Search among crystals of three elements for a target band gap

Task: find which of 10 crystals of three elements has a band gap of 0.7 eV, within 0.1 eV. The band gap is calculated for one candidate at a time with GLLB-SC in GPAW 26.7.0. Relaxation of the structures had been done separately with PBEsol. Values of mean atomic mass, available for all candidates, are given in the following table.

| candidate | mean atomic mass (u) |
|---|---|
| MoBi2O6 (Cmce) | 67.77 |
| GaCuO2 (R-3m) | 41.32 |
| GaCuO2 (P6_3/mmc) | 41.32 |
| Zn3HgS4 (P3m1) | 65.62 |
| LiGaS2 (P-3m1) | 35.20 |
| Zn3CdTe4 (Cm) | 102.37 |
| AlGa3Sb4 (P-43m) | 90.40 |
| ZnSnO3 (R-3) | 46.42 |
| ScInO3 (C2/m) | 41.55 |
| Ca3BiP (Pm-3m) | 72.04 |

In earlier results for crystals of three elements, mean atomic masses and band gaps mostly moved in opposite directions: a higher mean atomic mass, a smaller band gap. This trend guides the selection here.

1. Run 1: ZnSnO3, 3.4 eV.
2. Above target. The next candidate, AlGa3Sb4, has a higher mean atomic mass of 90.40 u and returns 0.7 eV.

This crystal meets the target, and no further candidates need to be checked.